This section determines, by calculation with r2SCAN in VASP, the biaxial strain in the (100) plane that gives ScAl3O6 (Cm) a minimum direct gap of 4.927 eV to within 0.008 eV. At settings other than 0, +1.2, +2.4 and +3.6 %, no runs could be done.

The first run, at 0 %, gives 4.979 eV.

The first run was made at one end of the available range of settings, and its value was too high. Only settings on one side therefore remain, and the next run, at +1.2 %, gives 4.925 eV.

This result is close enough to the target of 4.927 eV, so the search stops here, after two runs in total.